**Finding the strain along [0001] under uniaxial stress that gives LaLuY2O6 (P3m1) a chosen density**

For LaLuY2O6 (P3m1), the task is to find the strain along [0001] under uniaxial stress at which the density equals 6.772 g/cm³ to within 0.008 g/cm³. The runs below are PBE calculations done in VASP 6.6.1. The runs can only be made at the following settings: 0, +1.5, +3 and +4.5 %.

As a starting point, we take +4.5 %. The result is 6.723 g/cm³.

To correct a value that is too low, we use the fact that stretching a crystal usually lowers its density. This leads to +1.5 %, and the run gives 6.826 g/cm³.

A linear estimate from the last two runs puts the target near +3.1 %. The nearest setting we can use is +3 %. It gives 6.774 g/cm³.

This meets the tolerance, and the search finishes.

The following table shows each of the runs described above, in chronological order.

\begin{tabular}{lr}
\hline
strain (\%) & density (g/cm³) \\
\hline
4.5 & 6.723 \\
1.5 & 6.826 \\
3 & 6.774 \\
\hline
\end{tabular}